The goal is a crystal with a longitudinal speed of sound of 3.7 km/s, within 0.2 km/s. The candidates are 11 crystals of three elements. We compute them one after another with PBEsol in VASP 6.6.1.

We list the candidates together with their known mean atomic masses.

```
candidate  structure  mean atomic mass (u)
GaIn2Sb3        P3m1                   111
InHO2         Pmn2_1                    37
Li2AlRu        F-43m                    35
Rb2SnCl6       Fm-3m                    56
B2SbAs           R3m                    55
Li2CuGe        F-43m                    38
MgZn3O4           Cm                    36
Hf2TiC3       I4/mmm                    73
AgAuI2           R3m                   140
MgTiN2         I-42d                    25
CsBiTe2         R-3m                   149
```

The choice of candidates follows a trend in earlier results for crystals of three elements. There, a higher mean atomic mass mostly comes with a lower longitudinal speed of sound.

The search begins with AgAuI2. Its longitudinal speed of sound is 2.6 km/s.

The result undershoots. A lower mean atomic mass should help, so we take GaIn2Sb3 (111 u). It returns 3.7 km/s.

The search is complete after two runs, as this crystal meets the target within the tolerance.